# Adjusting the biaxial strain in the (001) plane to reach a set density in GaAs (zinc blende)

The biaxial strain in the (001) plane at which the density of GaAs (zinc blende) attains 5.51 g/cm³, within 0.01 g/cm³, was located by means of r2SCAN+D3(BJ) calculations in GPAW. Runs are available at -3, -2, -1 and 0 % and at no other settings.

The first calculation, at 0 %, gave 5.32 g/cm³.

The next setting, -2 %, was selected on physical grounds: the value so far was too low, and stretching a crystal usually lowers its density. This run gave 5.44 g/cm³.

A straight line through the last two points reaches the target at about -3.2 %. The nearest available setting is -3 %, which gave 5.51 g/cm³.

The result is within the tolerance, and no further runs were needed. In total the search took three runs.